The question here is at which strain along [001] under uniaxial stress the elastic constant C44 of Sc2AlN3 (I4/mmm) reaches 180.0 GPa, within 0.6 GPa. We answer it with PBEsol calculations in Quantum ESPRESSO. The choice is limited to 0, +1.5, +3 and +4.5 %. Runs at other settings are not possible.

At 0 %, the first calculation gives 182.9 GPa. Because the first run already sat at the end of the range and came out too high, every remaining setting lies on one side of it. We therefore continued with +1.5 % and obtained 180.0 GPa. At +1.5 % we obtain 180.0 GPa, close enough to 180.0 GPa. That ends the search after two runs.